**Screening zirconium-doped crystals that contain oxygen for a target maximum gap near the Fermi level**

Among 12 zirconium-doped crystals that contain oxygen, the workflow seeks one with a maximum gap near the Fermi level within 0.080 eV of 3.565 eV, calculating the maximum gap near the Fermi level with PBE in Quantum ESPRESSO for one candidate at a time.

The change in volume per atom of every candidate is known from earlier calculations and is listed below.

| candidate | crystal structure | defect | change in volume (%) |
|---|---|---|---|
| Al2O3 | C2/m | Zr-doped, cell of 30 atoms | 3.2 |
| LaY2ScO6 | R3 | Zr-doped, cell of 30 atoms | -1.4 |
| LaNbO4 | I4_1/a | Zr-doped, cell of 24 atoms | -7.4 |
| ScAlGa2O6 | R3 | Zr-doped, cell of 40 atoms | 2.0 |
| AlGaIn2O6 | R3 | Zr-doped, cell of 40 atoms | 3.8 |
| Al3InO6 | R3 | Zr-doped, cell of 40 atoms | 3.0 |
| LaYAl2O6 | R32 | Zr-doped, cell of 40 atoms | -0.2 |
| TiSiO4 | Pnc2 | Zr-doped, cell of 24 atoms | 2.7 |
| Li2NbBiO6 | R-3 | Zr-doped, cell of 40 atoms | 1.4 |
| Ba2SrTi3O9 | P4mm | Zr-doped, cell of 30 atoms | 2.4 |
| LaYTa2O8 | P2 | Zr-doped, cell of 24 atoms | 0.7 |
| NbBiO4 | P2/c | Zr-doped, cell of 24 atoms | 2.4 |

For zirconium-doped crystals that contain oxygen, the maximum gap near the Fermi level is mostly smaller where the change in volume per atom is larger, according to earlier results. The next candidate is chosen on this basis.

The search starts with Zr-doped AlGaIn2O6, whose maximum gap near the Fermi level comes out as 1.807 eV. Since the value is too low, the next candidate is Zr-doped LaYAl2O6, whose change in volume per atom is smaller (-0.2 %). Result: 3.922 eV. Linear estimate: change in volume per atom of about 0.5 %. Nearest remaining candidate: Zr-doped LaYTa2O8 (0.7 %), giving 3.990 eV. For Zr-doped LaYTa2O8, the result moved the wrong way despite its change in volume per atom, so the rule of thumb is not exact. The search goes on. Since the value is too high, the next candidate is Zr-doped ScAlGa2O6, whose change in volume per atom is larger (2.0 %). Result: 3.644 eV. This crystal is the one sought, and the search ends.